# Which of the crystals of four elements reaches a target minimum direct gap

Using PBE0@PBE in GPAW 26.7.0, we calculate the minimum direct gap of 12 crystals of four elements one after another until one reaches 2.626 eV within 0.200 eV. The structures come from a prior relaxation with PBE.

Each candidate's mean atomic mass, known in advance, appears in the table below.

```
candidate   structure  mean atomic mass (u)
K2Ca2SbAs        P4mm                  59.2
Ca4Al6SO12      I-43m                  23.8
BaSrHf2O6      P4/mmm                  67.8
AlGaInP3         P3m1                  50.7
KAgGeF6         F-43m                  37.1
SrCaPt3O8         R3m                  64.7
MgMoH2O5          P-1                  22.5
ZrHfGe2O8       I-4m2                  45.2
Al4SbAsP2        Pmm2                  45.8
Y4MgZnSe8       F-43m                  76.9
K4PdPtF12        R-3m                  38.1
RbLi6BiO6        R-3m                  30.9
```

We rely on earlier results for crystals of four elements, in which a higher mean atomic mass mostly accompanies a smaller minimum direct gap, to select among the candidates.

The first candidate, K4PdPtF12, gives 4.535 eV.

Being above the target, this points to a crystal with a higher mean atomic mass, and K2Ca2SbAs, at 59.2 u, yields 2.647 eV.

With this result, the search finds the crystal that matches the target of 2.626 eV.